Task: find which of 12 crystals that contain nickel had a quasiparticle mass enhancement of 2.72, within 0.04. The quasiparticle mass enhancement was calculated with PBEsol+DMFT in w2dynamics 1.1.5 on the bands of Quantum ESPRESSO 7.5, one candidate at a time. The crystal structures had been relaxed with r2SCAN before these calculations. DMFT describes the paramagnet at 600 K. Known from previous calculations, the maximum lasting d-shell moment of the candidates was as follows.

```
candidate	structure	max. lasting moment of a d shell (μB)
NiBiO3	R3m	0.58
Sr2NiCuP2	P-6m2	0.14
AlNi2Cu	P4/mmm	0.02
Ba3Ni	Cmmm	0.02
ZrNi2Si2	I4/mmm	0.06
InNiCu2	P4/mmm	0.08
YAl2Ni	P4/mmm	0.11
Zr6NiSn2	P-62m	0.04
Ni2Ir2SiGe	P4mm	0.10
SrNiGe3	I4mm	0.03
Ni2BC	Amm2	0.10
Ni6PtSn	P4/mmm	0.36
```

Earlier results for crystals that contain nickel showed that those with a larger maximum lasting d-shell moment mostly had a larger quasiparticle mass enhancement. This guided the choice of candidates.

A first calculation on AlNi2Cu gave a quasiparticle mass enhancement of 1.23. To bring the value up toward the target, a larger maximum lasting d-shell moment was tried: NiBiO3, at 0.58 μB, which gave 2.72. Its result lay within the tolerance, so this was the crystal looked for. The search ended after two runs.